## Locating the target band gap in a screen of crystals that contain lithium

The task is to find, among 9 crystals that contain lithium, one with a band gap of 3.02 eV within 0.20 eV. The band gap is calculated with HSE06@PBE in GPAW 26.7.0, candidate by candidate. All calculations use structures relaxed with PBE. The mean atomic mass of each candidate is already known:

| candidate | structure | mean atomic mass (u) |
|---|---|---|
| Cs2LiYCl6 | Fm-3m | 57.4 |
| Li2BiSbF12 | P-1 | 35.8 |
| Cs4LiAgBi2 | Amm2 | 133.1 |
| LiNbO3 | C2/m | 29.6 |
| LiBeSb | P6_3/mmc | 45.9 |
| Li2HfWS6 | R3 | 56.9 |
| KLiTa2O6 | Amm2 | 50.4 |
| Li2Nb2PbO7 | I4/mmm | 43.2 |
| NaLiIr2O4 | P2/m | 59.8 |

Earlier results for crystals that contain lithium show that those with a higher mean atomic mass mostly have a smaller band gap. This guides the choice. The first calculation, for Cs2LiYCl6, gives 6.56 eV. This is too high, so next is a crystal with a higher mean atomic mass: Cs4LiAgBi2, with 133.1 u. It gives 1.12 eV. The result is below the target, so the next candidate has a lower mean atomic mass. NaLiIr2O4, at 59.8 u, gives 2.93 eV. The target of 3.02 eV is met, and the search ends with this crystal.